Runs at different values of the share of N replaced by P were performed with r2SCAN+D3(BJ) in VASP 6.6.1 in order to bring the volume per atom of AlBN2 (P-4m2) to 10.559 Å³, within 0.300 Å³. Only the settings 0, 25, 50, 75 and 100 % could be sampled in the runs.

Starting at 50 %, the calculation yields 11.128 Å³. With the value too high and the direction of change not yet known, a second setting, 100 %, is tried. This gives 15.638 Å³. The previous step went in the wrong direction, so the next calculation is performed at 25 %, on the other side, and gives 9.744 Å³. No setting was found within the tolerance. The target, 10.559 Å³, falls between the values for the neighbouring settings 25 % and 50 %, of which 50 % comes closest with 11.128 Å³. A straight line between them gives the target at approximately 40 %.

All runs described above are listed in the following table in the order in which they were performed.

```
share replaced (%),volume per atom (Å³)
50,11.128
100,15.638
25,9.744
```